Calculations with PBE in SIESTA are used to find at which pressure the Fermi velocity of Ca (fcc) comes to 3.81 ×10⁵ m/s, within 0.03 ×10⁵ m/s. The choice of setting is limited to 0, 0.5, 1 and 2 GPa.

The first run, at 0 GPa, gives 3.97 ×10⁵ m/s. The first run was at an end of the available range, and the result came out too high. This leaves settings on one side only. The next choice is 0.5 GPa, which gives 3.82 ×10⁵ m/s. That is close enough to 3.81 ×10⁵ m/s. No further runs are needed.